Matching a required lattice parameter a of HfMoN2 (P-6m2) through the pressure

For HfMoN2 (P-6m2), the pressure was varied to bring the lattice parameter a to 2.9602 Å, within 0.0020 Å. Each run was a MACE-MPA-0 calculation in MACE 0.3.16. Calculations could be done only for the settings 0, 3, 6, 9 and 12 GPa, and no values between or beyond these were available.

At 9 GPa, the first calculation gave 2.9701 Å. At this point the value was too high. From physics, pressure usually shortens the lattice parameters. Following this, 12 GPa was run next and gave 2.9607 Å. Since this lay within the tolerance, no further runs were needed, and two runs had been made in total.